At which biaxial strain in the (0001) plane does the density of Zn2HgTe2Se (P3m1) come to 6.26 g/cm³, within 0.01 g/cm³? This is determined from PET-OMat-S calculations carried out in UPET 0.3.1. The set of settings at which runs are possible is limited to -3.6, -2.4, -1.2 and 0 %.

The search begins at 0 %, where the value is 6.17 g/cm³. The current value is too low. It is known that stretching a crystal usually lowers its density. The search therefore moves to -2.4 %, which yields 6.36 g/cm³.

A linear estimate from the last two runs gives about -1.1 %. Since -1.2 % is the nearest available setting, it is used next, yielding 6.26 g/cm³. The target, 6.26 g/cm³, is thus reached within the tolerance after three runs.

The runs described above are listed below in the order in which they were performed.

\begin{tabular}{lr}
\hline
strain (\%) & density (g/cm³) \\
\hline
0 & 6.17 \\
-2.4 & 6.36 \\
-1.2 & 6.26 \\
\hline
\end{tabular}